This part of the report searches 14 crystals of two elements for one with a basal-plane Drude plasma energy of 3.7 eV, within 0.2 eV, and the basal-plane Drude plasma energy of each candidate is calculated in turn with LDA in SIESTA 5.4.2. For each of the candidates, the Fermi velocity had already been calculated previously, and the values are listed below.

| candidate | structure | mean Fermi velocity (×10⁵ m/s) |
|---|---|---|
| PtIr | R-3m | 5.07 |
| RhW | P4/mmm | 7.81 |
| Pt2Si | I4/mmm | 10.97 |
| TiAl | P4/mmm | 3.71 |
| CuPt | R-3m | 7.94 |
| TiH2 | I4/mmm | 2.38 |
| TiTe2 | CdI2 type | 4.50 |
| PdTe2 | CdI2 type | 6.93 |
| IrW | P4/mmm | 8.20 |
| ZnPd | P4/mmm | 11.13 |
| RhIr | R-3m | 6.35 |
| ZrF2 | I4/mmm | 2.94 |
| AgAu | P4/mmm | 12.21 |
| Al2Cu | CdI2 type | 9.53 |

Previous results for crystals of two elements reveal a tendency for a higher Fermi velocity to accompany a higher basal-plane Drude plasma energy, and the candidates were chosen with this in mind.

1. The first candidate is ZrF2, whose basal-plane Drude plasma energy comes out as 2.6 eV.
2. This is too low, so the next candidate should have a higher Fermi velocity: TiTe2, with a Fermi velocity of 4.50 ×10⁵ m/s, which gives 3.7 eV.

That is within the tolerance, which identifies this crystal as the one being searched for.